### Searching over the biaxial strain in the (001) plane for a wanted band gap of C (diamond)

At which biaxial strain in the (001) plane does the band gap of C (diamond) reach 5.53 eV? We allow a tolerance of 0.01 eV and find the answer with G0W0@PBE calculations in ABINIT 10.8.3. The atomic positions and cell shapes come from an earlier relaxation with PBE. To answer this, we work with a short list of settings: -1.5, -1, -0.5 and 0 %. No other settings can be used for the runs.

The search starts at -1 %, where the result is 5.41 eV. We are too low so far. A single run does not show which way to go, so a second run at -0.5 % is needed. It gives 5.47 eV. If we draw a straight line through the last two results, it meets the target at roughly 0.00 %. We take the closest available setting, 0 %, and get 5.53 eV. We have reached 5.53 eV within the tolerance, and the search ends here.